The target is a density of 6.33 g/cm³ for SrWO4 (I4_1/a), with a tolerance of 0.01 g/cm³. We vary the biaxial strain in the (110) plane and compute each setting with HSE06 in VASP. The setup permits runs at -3.6, -2.4, -1.2 and 0 %. No intermediate or further settings enter the calculation.

Starting at 0 %, we find 6.23 g/cm³. So far the value is too low. We know that stretching a crystal usually lowers its density. The next run therefore uses -1.2 % and returns 6.33 g/cm³. With this result inside the tolerance around the target of 6.33 g/cm³, the search concludes after two runs.